Shear modulus among crystals that contain zirconium

Among 15 crystals that contain zirconium, one is sought whose shear modulus equals 116.1 GPa to within 4.0 GPa. Candidates are calculated in turn with PET-MAD-S 1.6, using UPET 0.3.1. The formation energy of each candidate, known from earlier calculations, is listed in the table below.

| candidate | structure | formation energy (eV/atom) |
|---|---|---|
| Zr2Si3GeN8 | R3m | -0.917 |
| Zr2HfAl2N5 | R-3m | -1.614 |
| ZrHf5N4 | Pm | -1.578 |
| Zr5HfN6 | Cm | -1.968 |
| ZrPd3Si3Ge | Pm | -0.421 |
| ZrHfPdSi | Pm | -0.712 |
| Zr3CN2 | P-3m1 | -1.719 |
| Zr4Hf3N7 | C2/m | -1.957 |
| Zr2Zn | I4/mmm | -0.221 |
| Zr4Si3Ge5 | Cm | -0.627 |
| Zr2Ta4WC7 | Cm | -0.717 |
| Zr3Ge3N8 | R-3m | -0.747 |
| ZrTa3Si2 | Pmc2_1 | -0.655 |
| ZrTi7S8 | P-6m2 | -1.690 |
| Zr4Hf2CN5 | C2/m | -1.855 |

For crystals that contain zirconium, previous results indicate that the shear modulus is mostly lower where the formation energy is higher. The choice of the next candidate is based on this trend. The search begins with Zr4Hf3N7. Its shear modulus is calculated to be 132.4 GPa. Being too high, this result points to a crystal with a higher formation energy. The choice falls on Zr3CN2 (-1.719 eV/atom), which yields 148.3 GPa. The calculation for Zr3CN2 does not follow the rule of thumb, as the result moves away from the target. Other factors besides the formation energy are evidently involved, and further candidates are considered. Since the value is too high, ZrHf5N4 is calculated next, its formation energy (-1.578 eV/atom) being higher. The result is 115.5 GPa. This crystal therefore meets the requirement, and the search ends.